Among 12 crystals that contain aluminium, we look for a volume per atom of 10.8 Å³ within 0.4 Å³, computing each candidate with PBE+U in VASP 6.6.1.

The following table gives the known mean atomic mass of each candidate:

| candidate | mean atomic mass (u) |
|---|---|
| AlNi3B6O15 (R3) | 20.32 |
| AlInNi2O5 (P6_3/mmc) | 37.69 |
| ZnAl2Fe2O7 (C2/c) | 28.59 |
| Gd5Al9Ga6 (R-3m) | 72.37 |
| CaVAlO5 (P3_121) | 24.75 |
| Eu2Zn2Al7Rh3 (Cmcm) | 66.59 |
| Eu4Mg15AlCu4 (Cmmm) | 52.23 |
| AlGaCu2O4 (P-3m1) | 35.97 |
| Eu6Al4Pt13 (Im-3m) | 154.60 |
| AlTl2CoF7 (Imma) | 57.06 |
| MnAl3GaO7 (Cmme) | 26.47 |
| GdAl2Cu (R-3m) | 68.69 |

Earlier results for crystals that contain aluminium show that those with a higher mean atomic mass mostly have a larger volume per atom. This guides the choice of the next candidate.

For CaVAlO5, the first candidate, we obtain a volume per atom of 14.3 Å³. To lower the result, we pick AlNi3B6O15, whose mean atomic mass is lower at 20.32 u. The calculation gives 10.8 Å³. This crystal matches the target of 10.8 Å³, and the search stops after two runs.